Using UPET with PET-OMAD-S, I determine at which strain along [001] under uniaxial stress the transverse strain of KNaAl2Te4 (I422) is -0.365 %, to within 0.050 %. The set of settings I can compute is fixed to -3, -1.5, +1.5 and +3 %, and no other setting can be checked.

At +1.5 %, the first calculation yields -0.211 %.

The last run left the value too high. Given that a crystal that is stretched in one direction usually shrinks across it, the next setting should be +3 %. With it I get -0.396 %.

This is close enough to -0.365 %, so no further run is needed.